The task is to find the biaxial strain in the (001) plane at which K2PtBr6 (P4/mnc) has a volume per atom of 30.111 Å³, to within 0.040 Å³. I use PET-OMAD-S in UPET for the runs. Calculations can be run at 0, +0.75, +1.5 and +2.25 %, but not at values in between or beyond these.

The run at 0 % comes first and gives 29.757 Å³. So far the result has been too low. Stretching a crystal usually gives it more volume, which is why I chose +1.5 % for the next run. The result was 30.191 Å³. The target is between what 0 % and +1.5 % gave, so I go to +0.75 % in between and get 29.993 Å³. The search ends without a match. The target of 30.111 Å³ lies between the results for +0.75 % and +1.5 %, two neighbouring settings, but neither result is within the tolerance. The closest is +1.5 %, with 30.191 Å³. A straight line between the two results reaches the target at about +1.20 %.